# Finding a target effective hole mass among crystals of four elements

Here is how I searched the 11 crystals of four elements for one with an effective hole mass of 1.6 mₑ, to within 0.1 mₑ. Each effective hole mass was calculated separately with RPBE in VASP. The crystal structures themselves had been relaxed beforehand with PBEsol. Earlier calculations give the band gap for every candidate, and I have collected these in the following table.

| candidate | band gap (eV) |
|---|---|
| BaSrP4O12 (P2/m) | 5.514 |
| YSc2Ga2N5 (R-3m) | 1.003 |
| Ca6SeSO4 (P-3m1) | 1.213 |
| Al6Sb3AsP2 (Pmm2) | 0.935 |
| Ba10P5Br4Cl (R-3m) | 1.267 |
| Ba3CaNb2O9 (P6_3/mmc) | 3.284 |
| CsAlSiO4 (Pnc2) | 4.076 |
| CsRbPb2I6 (P4/mmm) | 1.340 |
| YSc2Al2N5 (R-3m) | 0.455 |
| ZnCdSnO4 (Pmc2_1) | 0.933 |
| Si2GeSnO8 (Pm) | 2.404 |

For crystals of four elements, earlier results show the band gap and effective hole mass mostly rise together: where the band gap is larger, the effective hole mass is mostly larger as well. That guided the choice. To begin with I took YSc2Ga2N5, which gave 0.6 mₑ. Since the result was below the target, I moved to Si2GeSnO8, with a larger band gap of 2.404 eV, and got 1.4 mₑ. From a straight line through the last two results I estimated a band gap of about 2.754 eV, and Ba3CaNb2O9, at 3.284 eV, was the closest one still untried. Its result was 2.7 mₑ. After three runs, the search has come up empty. Going by the results so far and the rule we used to pick candidates, the crystal we want should have a band gap between 2.404 eV and 3.284 eV, but none of the untried candidates falls in that range. The closest we got was Si2GeSnO8's, at 1.4 mₑ.